Find the pressure that brings the lattice parameter a of LaLuAl2O6 (P-3m1) to 3.5215 Å within 0.0070 Å. Calculations use PET-OMat-S in UPET. We may carry out runs at 0, 5, 10, 15 and 20 GPa and at no intermediate or additional settings.

The first run, at 0 GPa, gives 3.5613 Å.

The current result is too high. Given that pressure usually shortens the lattice parameters, 10 GPa is the sensible next choice, and it yields 3.4794 Å.

A linear estimate from the last two runs puts the target near 4.9 GPa. We take the closest setting, 5 GPa, and obtain 3.5184 Å.

This falls within the tolerance, which ends the search.